**Mean nearest-neighbour distance of TiVGa5 (Pmc2_1) as a function of biaxial strain in the (010) plane**

Target: a mean nearest-neighbour distance of 2.6601 Å for TiVGa5 (Pmc2_1), within 0.0009 Å. Variable: biaxial strain in the (010) plane. Method: PET-OMAD-S in UPET. The set of possible settings is fixed. It consists of -1, 0, +1 and +2 %.

A first calculation at 0 % yields 2.6545 Å. Because stretching a crystal usually moves its atoms apart and the current value is too low, the next setting to try is +2 %. This yields 2.6630 Å. A straight line through the last two runs reaches the target at about +1.3 %. The nearest available setting is +1 %. It gives 2.6596 Å. This lies within the tolerance. The search ends.

All runs are collected below. They appear in the order in which they were made.

| strain (%) | mean nearest-neighbour distance (Å) |
|---|---|
| 0 | 2.6545 |
| 2 | 2.6630 |
| 1 | 2.6596 |